## The pressure required for a chosen minimum direct gap in Sc2Ge2O7 (C2/m)

For Sc2Ge2O7 (C2/m), which pressure brings the minimum direct gap to 4.65 eV, within 0.02 eV? Each trial is an LDA calculation in Quantum ESPRESSO 7.5. The geometries come from an earlier relaxation with HSE06, not from the method used for the values. The available settings are 0, 3, 6, 9 and 12 GPa. There are no runs at any other setting.

The first run is at 9 GPa and gives 4.72 eV. Too high, and one run alone gives no direction. At 3 GPa the result is 4.57 eV.

On a straight line through the last two results, the target sits at about 6.2 GPa. At 6 GPa, the nearest setting, we get 4.66 eV. This lies within the tolerance of the target, and the search is done.